I look for the biaxial strain in the (0001) plane at which the band gap of MgZnO2 (P3m1) comes to 4.208 eV, within 0.005 eV, using PBE0@PBE in GPAW. Before these calculations, the structures were relaxed with PBE. My calculations cover 0, +1, +2 and +3 % and nothing else.

I start at +3 %, which gives 4.105 eV.

The first run uses the setting at one end of the range and gives a value that is too low. Only settings on one side remain, so +2 % comes next. It gives 4.164 eV.

A straight line through the last two runs reaches the target at about +1.3 %. The nearest available setting is +1 %, which gives 4.188 eV.

Drawing a straight line through the last two results, I expect the target at about +0.2 %. At 0 %, the nearest setting, I get 4.206 eV.

That is close enough to the target of 4.208 eV, and the search ends here.